At what pressure does the lattice parameter a of CdSnO2 (P4mm) come to 3.942 Å, give or take 0.002 Å? This search answers the question with rev-vdW-DF2 calculations run in VASP. Runs are available at 0, 0.5, 1 and 2 GPa and at no other settings.

Starting at 0 GPa, we get a result of 3.974 Å.

The value obtained so far is too high. Since pressure usually shortens the lattice parameters, the next run uses 1 GPa, which gives 3.955 Å.

From the last two results, a linear estimate places the target at roughly 1.68 GPa. The run at 2 GPa, the nearest available setting, yields 3.942 Å.

With 3.942 Å at 2 GPa, the target is met, and the search ends after three runs.